Rb2HfCl6 (Fm-3m): finding the share of Cl replaced by I that gives the wanted volume per atom

We want the volume per atom of Rb2HfCl6 (Fm-3m) to be 45.68 Å³, give or take 0.70 Å³. The setting we change is the share of Cl replaced by I. Each run is a PBE calculation in VASP. The calculations can be done at 0, 33.3, 50, 83.3 and 100 %. No other settings are available.

Our first setting is 50 %. It gives 39.82 Å³.

The result is too low. To see which way to go, we need a second run. At 0 % we get 31.37 Å³.

Draw a straight line through the last two results. It hits the target near 85 %. We run at 83.3 %, the closest setting we have, and get 44.24 Å³.

Using a straight line through the last two runs, we expect the target near 93 %. The closest setting is 100 %, and it gives 45.91 Å³.

That falls within the tolerance. We are done after four runs.